# Formation energy screening of crystals that contain strontium

We search 15 crystals that contain strontium for a formation energy of -2.5038 eV/atom within 0.0800 eV/atom, running PBEsol in VASP on one candidate after another. Earlier calculations supply the volume per atom for every candidate. The table collects these values.

| candidate | structure | volume per atom (Å³) |
|---|---|---|
| SrZrPd2Sb2 | R3m | 23.682 |
| Sr2LiAuO4 | P4/mmm | 13.723 |
| Sr2AlBiO6 | Fm-3m | 12.550 |
| SrHfBr2 | P-3m1 | 23.574 |
| Sr2ZrSnO6 | Pmm2 | 13.788 |
| SrC2S2N2 | C2/c | 18.569 |
| BaSrP4O12 | P2/m | 11.387 |
| SrGeTeO6 | P312 | 13.537 |
| Ba3SrSn4O12 | Pmm2 | 13.959 |
| Sr4H4Br3Cl | I4mm | 20.420 |
| Sr3V2Br2O5 | I4/mmm | 16.357 |
| BaSr2Sn3O9 | P4/mmm | 13.623 |
| SrMg2AlIn | I4mm | 26.207 |
| Sr3Ga2S6 | I4/mmm | 23.318 |
| SrLaSn8 | Amm2 | 27.392 |

Among crystals that contain strontium, those with a larger volume per atom mostly have a higher formation energy, according to earlier results. We use this to choose the next candidate.

We start with SrMg2AlIn, which gives -0.2184 eV/atom.

To bring the value down, we pick a crystal with a smaller volume per atom, BaSrP4O12 at 11.387 Å³. It gives -2.4594 eV/atom.

This crystal meets the target of -2.5038 eV/atom, so the search ends after two runs.